The aim is a density of 3.962 g/cm³ (tolerance 0.040 g/cm³) for ZrMoS5 (Pm), to be reached by varying the pressure. Calculations use GFN1-xTB in tblite. No setting other than 0, 2, 4 and 6 GPa can be sampled.

The search begins at 0 GPa, with a result of 3.273 g/cm³.

4 GPa is chosen next because the value is too low and pressure raises the density. This run gives 3.826 g/cm³.

The step was too small, though correctly directed. The next run, at 6 GPa, gives 3.982 g/cm³.

The result is close enough to the target of 3.962 g/cm³, so no further runs are needed.

All runs described above are listed below in the order performed.

```
pressure (GPa)  density (g/cm³)
0                         3.273
4                         3.826
6                         3.982
```